This search goes through 8 crystals of space group Cm one at a time, calculating the minimum direct gap with WC in SIESTA, until one reaches 1.35 eV within 0.09 eV.

The formation energy of each candidate is known from earlier calculations:

```
candidate,formation energy (eV/atom)
Si5Ge6Sn,0.040
Zn7Te5SeS,-0.387
Al6SbAs5,-0.396
TaNbAl2O8,-2.973
NbVO5,-2.557
Lu2AlGaO6,-3.042
AlGa3As3P,-0.382
Mg3Pb3Se2S4,-1.036
```

Among crystals of space group Cm, a higher formation energy has mostly gone with a smaller minimum direct gap in earlier results. The search uses this as a guide. Starting with AlGa3As3P: 0.90 eV. The value falls short, so we pick Mg3Pb3Se2S4, with a lower formation energy of −1.036 eV/atom. Result: 1.31 eV. That matches the target of 1.35 eV. Search closed after two runs.